**Candidate search for a specified formation energy among crystals of space group C2/c**

Calculations with PET-MAD-S 1.6 in UPET were run on one candidate at a time to find which of 11 crystals of space group C2/c had a formation energy of -1.682 eV/atom, within 0.070 eV/atom. Values of mean nearest-neighbour distance for each candidate, taken from earlier calculations, were as follows.

```json
[
  {"candidate": "AlTlF4", "mean nearest-neighbour distance (Å)": 1.9420},
  {"candidate": "PtRu2", "mean nearest-neighbour distance (Å)": 2.6822},
  {"candidate": "SiGe", "mean nearest-neighbour distance (Å)": 2.3789},
  {"candidate": "YScGaN3", "mean nearest-neighbour distance (Å)": 2.1724},
  {"candidate": "Pb3TeSe2", "mean nearest-neighbour distance (Å)": 3.0950},
  {"candidate": "Hg2As3I", "mean nearest-neighbour distance (Å)": 2.6219},
  {"candidate": "Sn3TeSe2", "mean nearest-neighbour distance (Å)": 2.9949},
  {"candidate": "SiGe2", "mean nearest-neighbour distance (Å)": 2.3910},
  {"candidate": "TiTaNbN3", "mean nearest-neighbour distance (Å)": 2.1313},
  {"candidate": "ZrTa2C3", "mean nearest-neighbour distance (Å)": 2.2420},
  {"candidate": "HfTaVC3", "mean nearest-neighbour distance (Å)": 2.1536}
]
```

For crystals of space group C2/c, earlier results indicated that formation energy mostly rose with mean nearest-neighbour distance, with a larger mean nearest-neighbour distance giving a higher formation energy. Candidates were chosen accordingly.

The first candidate was ZrTa2C3, with a formation energy of -0.849 eV/atom. Being too high, the value called for a crystal with a smaller mean nearest-neighbour distance. AlTlF4, at 1.9420 Å, was chosen and gave -3.283 eV/atom. A straight line through the last two results put the target at a mean nearest-neighbour distance of about 2.1393 Å. Of the remaining candidates, TiTaNbN3 came nearest, with 2.1313 Å, and it gave -1.418 eV/atom. Outcome of the search: no match. Following the results and the rule used to choose candidates, the mean nearest-neighbour distance of the wanted crystal was expected to lie between 1.9420 Å and 2.1313 Å. No untried candidate was in that window. The closest value, -1.418 eV/atom, came from TiTaNbN3.